To find which of 11 crystals that contain zinc reaches a transverse speed of sound of 2.33 km/s within 0.07 km/s, we ran PET-OMat-S calculations in UPET, one candidate at a time.

Values of mean nearest-neighbour distance for all candidates were available from earlier calculations:

| candidate | structure | mean nearest-neighbour distance (Å) |
|---|---|---|
| Zn4TeSeS2 | P3m1 | 2.426 |
| ZnIn2S4 | spinel | 2.472 |
| ZnCdHgSe3 | C222 | 2.599 |
| ZnInSiN3 | Cc | 1.863 |
| VZn2AsO7 | C2/m | 1.803 |
| MgZnTe2O8 | P2 | 1.943 |
| ZnBe3Se2S2 | R3m | 2.182 |
| ZnGeH6 | Imma | 1.687 |
| ZnNiPt2 | C2/m | 2.658 |
| MgZn2Se2S | P-3m1 | 2.650 |
| HgZnTe2 | R3m | 2.733 |

The choice followed earlier results for crystals that contain zinc, in which a larger mean nearest-neighbour distance was mostly accompanied by a lower transverse speed of sound.

For HgZnTe2, the first candidate, the result was 1.57 km/s.

The value was below the target. We moved to a smaller mean nearest-neighbour distance and took Zn4TeSeS2 (2.426 Å), which gave 2.35 km/s.

So this was the crystal in question, found after two runs.